## Finding the pressure that gives Ni3Ge (Cu3Au type) its desired volume per atom

At which pressure does the volume per atom of Ni3Ge (Cu3Au type) reach 10.996 Å³, within 0.040 Å³? Calculations with PBE in CP2K 2026.2 are used to answer this question. Within this study, a crystal can be computed at 0, 4, 8 and 12 GPa only.

At 4 GPa, the starting point, the calculation returns 11.274 Å³. It is well established that pressure lowers the volume per atom. As the current result was too high, the setting 8 GPa was the sensible next choice, and it returned 11.068 Å³. Since the value is approaching the target but has not reached it, the following run is at 12 GPa. It returns 10.881 Å³. The search ended without a match. The target of 10.996 Å³ falls between the results for the adjacent settings 8 GPa and 12 GPa, but both miss it by more than the tolerance allows. The nearest result came from 8 GPa, with 11.068 Å³. Interpolating linearly between the two suggests the target would be reached at about 9.5 GPa.